### A search among crystals of space group C2 for a chosen longitudinal speed of sound

The question was which of 16 crystals of space group C2 has a longitudinal speed of sound of 6.90 km/s, within 0.20 km/s. The longitudinal speed of sound had to be calculated with PET-OMat-S in UPET 0.3.1 for one candidate at a time.

The table below lists the mean atomic mass of each candidate, which was known beforehand:

```
candidate       mean atomic mass (u)
In4CuAuSn4                       119
Hf3GeO8                           61
Hf3Ge3N8                          62
SiGeSn2S8                         50
TaNb3P4                           73
Al2Cu2Te3S                        74
Al2Ga3In4BSb10                    98
Mg2Hg2GePb3As8                   109
Cd2Ge2BiAs2P                      95
Ga4Co6GeSn3                       76
V2Si3Ge                           43
Al3Mo3Si2Ge                       55
SiSn3S8                           53
In2CuAgSe2S2                      78
ZrTiSi3Ge                         49
Al2GaIn4B3Sb10                    92
```

The search was guided by a trend seen in earlier results for crystals of space group C2, namely that a higher mean atomic mass mostly comes with a lower longitudinal speed of sound.

The first calculation, for In2CuAgSe2S2, gave 3.88 km/s. This value is too low. A lower mean atomic mass was called for, so I chose V2Si3Ge, at 43 u, which gave 7.78 km/s. The last two results, taken on a straight line, point to a mean atomic mass of about 51 u. With 50 u, SiGeSn2S8 comes nearest of the remaining candidates, and its result was 3.26 km/s. From a linear estimate through the last two results, a mean atomic mass of about 44 u would be needed. The nearest candidate left was ZrTiSi3Ge, at 49 u, giving 6.79 km/s. This is the crystal I was looking for, so the search ends here.